## A crystal with the wanted mean nearest-neighbour distance among crystals that contain tin

Using CP2K 2026.2 with rev-vdW-DF2, candidates among 8 crystals that contain tin are calculated one by one until one has a mean nearest-neighbour distance of 2.07 Å, within 0.02 Å.

For each candidate the table gives the mean atomic mass, which is known beforehand.

| candidate | structure | mean atomic mass (u) |
|---|---|---|
| MoSnSe2S2 | P3m1 | 73 |
| Sn2SeS | Amm2 | 87 |
| SnO2 | Pbcn | 50 |
| PtSnSe2S2 | Cm | 89 |
| SnSiO4 | F-43m | 35 |
| SnGeSiC | P3m1 | 58 |
| HfSnTe2S2 | Imma | 103 |
| PtSnSe3S | C2/m | 97 |

Among crystals that contain tin, a higher mean atomic mass mostly goes with a larger mean nearest-neighbour distance, according to earlier results. The choice follows this.

First candidate: MoSnSe2S2, with a mean nearest-neighbour distance of 2.58 Å. Since the value is too high, a crystal with a lower mean atomic mass is chosen next. This is SnSiO4, with 35 u, and it gives 1.67 Å. A straight line through the last two results puts the target at a mean atomic mass of about 52 u. Nearest among those left is SnO2 (50 u), which gives 2.07 Å. Match found. The search ends with this crystal.